Task: find which of 12 crystals of three elements has a minimum direct gap of 0.634 eV, within 0.100 eV. The minimum direct gap is calculated for one candidate at a time with PBE+D2 in ABINIT. Crystal structures come from a prior relaxation with PBE. Each candidate is listed with its known mean atomic mass:

| candidate | structure | mean atomic mass (u) |
|---|---|---|
| NaMgSb | P4/nmm | 56.4 |
| ZnCdTe2 | P-4m2 | 108.2 |
| ZnCdSe2 | P-4m2 | 83.9 |
| YGaN2 | P3m1 | 46.7 |
| ScGaN2 | P3m1 | 35.7 |
| GaAlN2 | P3m1 | 31.2 |
| MgGeN2 | R-3m | 31.2 |
| GaInN2 | P3m1 | 53.1 |
| NaHO | Cmcm | 13.3 |
| CdZnS2 | P-4m2 | 60.5 |
| Mg3ZnO4 | P4/mmm | 25.3 |
| Al3InO6 | R3 | 29.2 |

In earlier results on crystals of three elements, mean atomic masses and minimum direct gaps mostly move in opposite directions, a higher mean atomic mass going with a smaller minimum direct gap. The search relies on this. NaMgSb comes first and gives 1.121 eV. Since the value is too high, the next candidate is CdZnS2, whose mean atomic mass is higher (60.5 u). Result: 1.362 eV. For CdZnS2, the result moved the wrong way despite its mean atomic mass, so the rule of thumb is not exact. The search goes on. To lower the result, ZnCdSe2 is tried, with a higher mean atomic mass of 83.9 u. It gives 0.684 eV. The crystal therefore meets the target 0.634 eV, which completes the search.